Using PET-OMAD-S calculations in UPET, one crystal at a time, we look among 12 crystals that contain platinum for an elastic constant C11 of 188 GPa, within 10 GPa. From earlier calculations we have the volume per atom for each candidate. These values are shown below.

| candidate | volume per atom (Å³) |
|---|---|
| Al2Cu4Pt (R3m) | 13.13 |
| Pt3Sn7 (Im-3m) | 22.05 |
| PdPt (P4/mmm) | 14.71 |
| YPt2Sn (Heusler) | 19.02 |
| NaPt2S3 (R-3m) | 20.20 |
| Ta6GaPt (Pm-3) | 16.84 |
| Pt2NCl (P-4m2) | 14.99 |
| Rb2PtC2 (P-3m1) | 25.60 |
| LiPt2S3 (R-3m) | 18.41 |
| Hg2Pt (P4/mmm) | 21.69 |
| ScPt (CsCl type) | 17.30 |
| LaZnGaPt (R3m) | 20.74 |

Earlier results for crystals that contain platinum show that volume per atom and elastic constant C11 mostly move in opposite directions, so that a larger volume per atom tends to go with a smaller value of elastic constant C11. We use this to guide the choice among the candidates.

1. Beginning with Pt3Sn7, we find 89 GPa.
2. That falls short, so we pick a candidate with a smaller volume per atom, namely LiPt2S3 (18.41 Å³), which yields 102 GPa.
3. The value lies below the target, so the next candidate should have a smaller volume per atom. We take Pt2NCl, with 14.99 Å³, and obtain 195 GPa.

We have therefore found the crystal we were looking for, after three runs in total.